This search covers 10 films that contain gallium and targets an electron affinity of 3.83 eV within 0.06 eV. The electron affinity is calculated for each candidate in turn, with HSE06 in VASP.

From earlier calculations, the candidates have the following values of band gap.

| candidate | crystal structure | film | band gap (eV) |
|---|---|---|---|
| Al4GaAsP4(010) | Cm | 5.8 Å | 1.10 |
| ZnGaAgSe3(010) | Cm | 10.0 Å | 2.33 |
| SrAlGaSe4(100) | P4/nbm | 3.8 Å | 3.38 |
| GaSiO3(10-11) | P-31m | 10.1 Å | 4.77 |
| GaCdSbSe(11-20) | R3m | 19.4 Å | 1.35 |
| GaBiTeO6(11-20) | P312 | 10.4 Å | 3.53 |
| Li3AlGa2O6(010) | Cm | 4.6 Å | 3.95 |
| GaBN2(11-20) | P3m1 | 4.3 Å | 2.77 |
| Al3Ga3Sb2As3P(010) | Cm | 6.1 Å | 0.94 |
| GaAlSb2(110) | I-42d | 17.4 Å | 1.18 |

We are guided by a trend from earlier results for films that contain gallium: a larger band gap mostly comes with a smaller electron affinity.

We start with Al3Ga3Sb2As3P(010), which gives 4.68 eV. The value is above the target. The next candidate should have a larger band gap. GaBN2(11-20) has 2.77 eV, and it gives 3.11 eV. Drawing a straight line through the latest two results gives a band gap of about 1.93 eV. We calculate ZnGaAgSe3(010) (2.33 eV) and obtain 3.88 eV. That matches the target of 3.83 eV, so this is the crystal sought.